On locating a prescribed mean nearest-neighbour distance among crystals of space group I4mm

It is asked which of 14 crystals of space group I4mm has a mean nearest-neighbour distance of 2.49 Å, within 0.02 Å. The mean nearest-neighbour distance is calculated with PBE in VASP 6.6.1 for one candidate at a time.

The candidates are listed below together with their mean atomic mass, which is already known.

| candidate | mean atomic mass (u) |
|---|---|
| AlIn3Ni2Cu2 | 76.99 |
| GaBiTeO2 | 87.66 |
| Sr4Pd8BiSbAs4P2 | 94.71 |
| K2OsH5Br | 39.26 |
| EuGaRu2As | 99.75 |
| GaIn4SbAs4 | 95.05 |
| CoNiRu | 72.90 |
| Hf3TiCN3 | 79.67 |
| Co3NiRu | 67.31 |
| HfMoPb3O7 | 84.00 |
| In2BSbP2 | 70.69 |
| LaAl3Pd | 65.26 |
| LaGdCuO4 | 60.53 |
| NiWGe | 105.05 |

For crystals of space group I4mm, a higher mean atomic mass has mostly been found to go with a larger mean nearest-neighbour distance in earlier results, and the choice of the next candidate is guided accordingly.

As the first candidate, GaBiTeO2 is taken. Its mean nearest-neighbour distance comes out as 2.38 Å. To raise the result, a crystal with a higher mean atomic mass is required, and GaIn4SbAs4, with 95.05 u, is selected. It gives 2.75 Å. A straight line through the last two results places the target at a mean atomic mass of about 89.86 u. Of the candidates left, Sr4Pd8BiSbAs4P2 comes nearest, with 94.71 u, and it gives 2.71 Å. It is expected, on the evidence of the completed runs and of the search rule, that the wanted crystal has a mean atomic mass between 87.66 u and 94.71 u. No untried candidate is found in this interval, so the search ends here. Of the crystals computed, GaBiTeO2 came closest, with 2.38 Å.